Searching over the biaxial strain in the (0001) plane for a chosen volume per atom of LaCuO2 (R-3m)

To find the biaxial strain in the (0001) plane at which the volume per atom of LaCuO2 (R-3m) comes to 18.4 Å³ (within 0.1 Å³), I ran SCAN+rVV10 calculations in VASP. Keep in mind that calculations could only be done for -2.4, -1.2, 0, +1.2 and +2.4 %.

A first run at +1.2 % yields 18.1 Å³. Given that stretching a crystal usually gives it more volume and that the result is too low, +2.4 % is next. That run returned 18.4 Å³. That matches 18.4 Å³ within tolerance, so the search is done.